Selection of a crystal by elastic constant C13 from crystals that contain magnesium

This search runs through 9 crystals that contain magnesium one at a time, calculating the elastic constant C13 with SevenNet-0 in SevenNet, until one gives 83 GPa within 2 GPa. Known values of the mean nearest-neighbour distance, from previous calculations, for all candidates:

| candidate | mean nearest-neighbour distance (Å) |
|---|---|
| Mg4CdS5 (R3m) | 2.48 |
| Li2MgPbP2O8 (P-3) | 1.75 |
| Mg2Ni3B (R-3m) | 2.34 |
| MgZnCd2O4 (P3m1) | 2.07 |
| MgCu2SiO4 (P-3m1) | 1.85 |
| MgZn2Cd3O6 (P3m1) | 2.06 |
| KMg4AsO3 (P-6m2) | 2.17 |
| Mg4Ta2Se9 (P-3c1) | 2.59 |
| Mg6As3P (R-3m) | 2.64 |

The search is guided by earlier results for crystals that contain magnesium, in which a larger mean nearest-neighbour distance mostly came with a lower elastic constant C13. The search starts with Mg6As3P, which gives 34 GPa. Since the value is below the target, the search moves to a smaller mean nearest-neighbour distance. MgZnCd2O4, at 2.07 Å, yields 82 GPa. This crystal is the one sought, and the search stops after two runs.